Among 9 crystals of space group R3m, we seek a crystal whose minimum direct gap equals 2.487 eV to within 0.060 eV. Candidates are calculated one after the other with PBEsol, using Quantum ESPRESSO 7.5.

Earlier calculations provide the mean nearest-neighbour distance for all candidates. These values are collected below.

```json
[
  {"candidate": "MgZnTe2", "mean nearest-neighbour distance (Å)": 2.670},
  {"candidate": "GeSnTeSe", "mean nearest-neighbour distance (Å)": 2.850},
  {"candidate": "AlInO3", "mean nearest-neighbour distance (Å)": 1.938},
  {"candidate": "Al7GaP8", "mean nearest-neighbour distance (Å)": 2.365},
  {"candidate": "Zn3Cd5Se7S", "mean nearest-neighbour distance (Å)": 2.520},
  {"candidate": "Al7As6P", "mean nearest-neighbour distance (Å)": 2.437},
  {"candidate": "B5Sb2AsP2", "mean nearest-neighbour distance (Å)": 2.032},
  {"candidate": "LaCuNCl", "mean nearest-neighbour distance (Å)": 2.023},
  {"candidate": "NaAgBrF", "mean nearest-neighbour distance (Å)": 2.521}
]
```

Earlier results for crystals of space group R3m show that those with a larger mean nearest-neighbour distance mostly have a smaller minimum direct gap. This guides the choice of the next candidate.

The search begins with B5Sb2AsP2. Its minimum direct gap is 1.334 eV. The value lies below the target. Choosing a smaller mean nearest-neighbour distance, the next candidate is AlInO3 at 1.938 Å, giving 2.457 eV. Since this crystal matches the target of 2.487 eV, the search concludes with it.